Task: find the strain along [11-20] under uniaxial stress that gave LuYO3 (R3c) a band gap of 4.236 eV, to within 0.004 eV. The calculations were done with PBEsol in the unnamed code. Calculations were limited to the settings -1.5, -0.75, 0, +0.75 and +1.5 %.

A first run was made at 0 %. It gave 4.228 eV. As the first value was too low and its trend unknown, a second run was made at -0.75 %, which gave 4.248 eV. The search stopped at the neighbouring settings -0.75 % and 0 %. Their results enclosed the target of 4.236 eV, yet neither came within the tolerance. Of the two, 0 % came closer, giving 4.228 eV. Interpolating in a straight line gave an estimate of about -0.30 %.